To find the strain along [001] under uniaxial stress at which GaInAsP (Cm) attains a volume per atom of 25.43 Å³, within 0.02 Å³, we performed a series of MACE-MPA-0 calculations with MACE. Since runs are possible only at 0, +1, +2 and +3 %, the answer is restricted to these values.

We began at +1 %, where the calculation yields 25.31 Å³. It is known that stretching a crystal usually gives it more volume. As the current result was too low, this pointed to +3 % as the next setting, and the run there gave 25.52 Å³. The straight line defined by the last two results crosses the target at approximately +2.1 %, so the next run was made at +2 %, the nearest available setting. It yields 25.42 Å³. The result is thus within the tolerance, and the search concluded after three runs in total.